### Choice of pressure to reach a specified density for Zr2Ag (I4/mmm)

The question addressed here is which pressure gives Zr2Ag (I4/mmm) a density of 8.07 g/cm³, to within 0.03 g/cm³. Runs are carried out with PET-OMAD-S in UPET 0.3.1. The set of permitted settings is limited to 0, 1.5, 3, 4.5 and 6 GPa, and any run must use one of these.

The first run, at 1.5 GPa, gives 7.94 g/cm³.

The value so far is too low. Since pressure raises the density, the next setting lies on the side this indicates, and 3 GPa gives 8.07 g/cm³.

That lies within tolerance of the target of 8.07 g/cm³, and the search stops after two runs.